## The band gap of crystals of space group Pnma and the search for a match

Among 14 crystals of space group Pnma, we seek one whose band gap is 1.125 eV, within 0.100 eV. Calculations with WC in FLEUR check the candidates one at a time. Before these calculations, the structures had been relaxed with r2SCAN.

Here are the candidates with their mean atomic mass, which is already known.

| candidate | mean atomic mass (u) |
|---|---|
| IrGe | 132.4 |
| Pt3B | 149.0 |
| CsPbBr3 | 116.0 |
| ZrO2 | 41.1 |
| ZrPdSi | 75.2 |
| YCrO3 | 37.8 |
| TiSi | 38.0 |
| BaH2 | 46.4 |
| RuGe | 86.8 |
| PtSi | 111.6 |
| CaH2 | 14.0 |
| SrH2 | 29.9 |
| SnS | 75.4 |
| MgH2 | 8.8 |

The choice follows a trend seen in earlier results for crystals of space group Pnma. In these crystals, the band gap mostly falls as the mean atomic mass rises. A higher mean atomic mass usually means a smaller band gap.

For SnS, the first candidate, the band gap is 0.898 eV.

Too low. ZrPdSi has a lower mean atomic mass, namely 75.2 u, so it comes next. It gives 0.000 eV.

The result for ZrPdSi moved away from the target, against the rule of thumb. So the mean atomic mass is not all that counts. The search goes on. To bring the value up, we need a lower mean atomic mass. YCrO3 has 37.8 u and gives 1.095 eV.

This crystal is the one that was sought, and the search stops.